MoSeS (P-6m2): determination of the strain along [0001] under uniaxial stress that yields a target band gap

For MoSeS (P-6m2), the strain along [0001] under uniaxial stress is varied until the band gap comes within 0.006 eV of 0.661 eV, with each setting calculated in GPAW at the PBE+D3(BJ) level. Calculations can be performed only at -1, -0.5, 0, +0.5 and +1 %.

The search is started at 0 %, where 0.649 eV is found. As the value falls short of the target and the direction of change is not yet known, a further run at -0.5 % is carried out. It yields 0.621 eV. Moving in the opposite direction, a run at +0.5 % is made, giving 0.678 eV. The search ends without a match. Between 0 % and +0.5 %, which are neighbours among the available settings, the target of 0.661 eV is crossed, yet both results fall outside the tolerance. 0 % comes closest, giving 0.649 eV. Linear interpolation places the target at about +0.21 %.